This search asks which share of B replaced by Al gives BAs (zinc blende) a volume per atom of 18.4 Å³, to within 0.5 Å³. Each step is a MACE-MPA-0 calculation in MACE 0.3.16. Each candidate setting must come from this list: 0, 25, 50, 75 and 100 %.

We start at 25 % and obtain 16.0 Å³. We are below the target but cannot yet tell which way to move, so the next run uses 50 % and returns 18.6 Å³. That meets the target of 18.4 Å³ within the tolerance, so no further runs are needed. An interpolation between the runs places exactly 18.4 Å³ near 48.1 %.